Which of 8 crystals of space group Pmmn has a Young's modulus of 233 GPa, within 6 GPa? To answer this, candidates are calculated one after another using SevenNet-0 in SevenNet.

The formation energy of each candidate is known from earlier calculations and is listed below.

\begin{tabular}{lr}
\hline
candidate & formation energy (eV/atom) \\
\hline
BaSrO4 & -1.91 \\
NiCu2Sn & -0.07 \\
HfTiN2 & -1.81 \\
WSiGe & -0.21 \\
ScInN2 & -0.84 \\
NiPd & 0.06 \\
NiPd2Sn & -0.38 \\
Hf2GeSnO8 & -2.57 \\
\hline
\end{tabular}

For crystals of space group Pmmn, previous results indicate that the Young's modulus is mostly lower where the formation energy is higher, and the search makes use of this.

The search starts with BaSrO4, which gives 93 GPa. The value falls short of the target, so the next candidate should have a lower formation energy. Hf2GeSnO8, at −2.57 eV/atom, gives 231 GPa. This is the crystal that was sought, and the search ends here.